Suppose we need the mean nearest-neighbour distance of Cd2PbSe2S (P-3m1) to be 2.914 Å, within 0.002 Å. Calculations with PBE in VASP tell us which biaxial strain in the (0001) plane achieves this. Calculations are available only at the following settings: 0, +1.2, +2.4 and +3.6 %.

At 0 %, the first run gives 2.872 Å. With the result too low, we can rely on a simple physical fact: stretching a crystal usually moves its atoms apart. The setting that this suggests next is +1.2 %, and it gives 2.885 Å. Following a straight line through the previous two results leads to about +3.9 %, so the next run is at +3.6 %. It gives 2.913 Å. That is close enough to the target of 2.914 Å, and the search stops.

The table below lists every run described above, in the order in which it was carried out.

| strain (%) | mean nearest-neighbour distance (Å) |
|---|---|
| 0 | 2.872 |
| 1.2 | 2.885 |
| 3.6 | 2.913 |